The aim is to find the biaxial strain in its plane at which the ionisation energy of BiSbTe3 (single layer) reaches 5.43 eV, within 0.01 eV. This is determined by calculations with LDA in Quantum ESPRESSO. Runs can be performed at 0, +0.8, +1.6 and +3.2 %, and at no other setting.

The search starts at 0 %, with a result of 5.32 eV.

The first run used the extreme setting at one end of the available range, and its value was already too low. Only settings on one side of it could therefore raise the value, and the next run used +1.6 %, which gave 5.43 eV. The deviation from the target is within the tolerance. The search therefore ends.